# Finding the biaxial strain in the (100) plane that gives SiO2 (rutile) the minimum optical phonon frequency we want

The question here is simple: which biaxial strain in the (100) plane gives SiO2 (rutile) a minimum optical phonon frequency of 218.94 cm⁻¹, to within 0.50 cm⁻¹? We answer it step by step with PBEsol calculations in the unnamed code. Only the following settings are available for the runs: -1, -0.5, 0, +0.5 and +1 %.

Starting at 0 %, we obtain 215.89 cm⁻¹. That is too low, and a single run cannot tell us which way to go, so we make a second run at -1 %. It gives 213.94 cm⁻¹. A straight line through the last two runs reaches the target at about +1.56 %. The nearest setting available is +1 %, which gives 223.36 cm⁻¹. The results at 0 % and +1 % lie on either side of the target, so we choose +0.5 %, between them, and get 219.21 cm⁻¹. This is within the tolerance, so the search ends here.